To locate the pressure at which BN (wurtzite) attains a Young's modulus of 896.21 GPa within 2.00 GPa, we performed PBEsol calculations in Quantum ESPRESSO at several settings. Runs are available at 0, 2.5, 5, 7.5 and 10 GPa and at no other setting.

Starting at 0 GPa, we obtain 873.09 GPa.

The extreme setting used in the first run produced a value that was too low, which leaves only one side of the range open. The run with 5 GPa follows and gives 897.54 GPa.

That is close enough to the target, so the search stops at this point, having taken two runs.